Here the biaxial strain in the (110) plane serves as the setting to be tuned. The goal is a mean nearest-neighbour distance of 2.398 Å for CdGeP2 (I-42d), within 0.001 Å, as calculated with r2SCAN in VASP. Each calculation must use one of the settings 0, +0.8, +1.6 and +2.4 %. Settings outside this list are not available.

The search begins at 0 %, which gives 2.393 Å.

The last result was too low. The correction follows from the fact that stretching a crystal usually moves its atoms apart. The next run was made at +1.6 %. This gave 2.403 Å.

A linear estimate from the last two results points to about +0.80 %. The run at +0.8 %, the closest available setting, gives 2.398 Å.

The result meets the target of 2.398 Å within the tolerance. No further run is needed, and the search ends after three runs.